The task is to find, among 9 crystals of space group Cm, one whose effective hole mass is 0.136 mₑ to within 0.010 mₑ. Each candidate is calculated in turn with LAK in VASP. Keep in mind that the structures were not relaxed with the same method: the relaxation was done with r2SCAN. Earlier calculations provide the minimum direct gap for all candidates, listed here.

```
candidate  minimum direct gap (eV)
AlGa2BP4                       1.7
Al2InBN4                       2.8
GaAlAs2                        1.8
Si5Ge6Pb                       0.4
Al3SbAs2                       1.5
Al6AsP5                        2.5
MgZnSe2                        3.0
AlIn5As6                       0.9
Al2AsP                         2.5
```

The search is guided by a trend seen in earlier results for crystals of space group Cm, where a larger minimum direct gap mostly goes with a larger effective hole mass. The search starts at Al2InBN4, and the effective hole mass we obtain is 0.876 mₑ. The result is above the target, so the next candidate should have a smaller minimum direct gap. We take Si5Ge6Pb, whose minimum direct gap is 0.4 eV, and get 0.140 mₑ. So this crystal fits the target within the tolerance, and we stop here.